I am searching for the biaxial strain in the (001) plane that brings the volume per atom of MgZnCd2O4 (Amm2) to 14.40 Å³, within 0.02 Å³. Each run is a MACE-MPA-0 calculation in MACE 0.3.16. My runs have to be done at one of -3.6, -2.4, -1.2 and 0 %.

Run 1 at 0 %: 14.48 Å³.
Result is too high. From physics, stretching a crystal usually gives it more volume. Next I ran −1.2 %, and it gave 14.39 Å³.
This is within tolerance, so the search ends after two runs.
Interpolated between the runs, the setting for exactly 14.40 Å³ is about −1.07 %.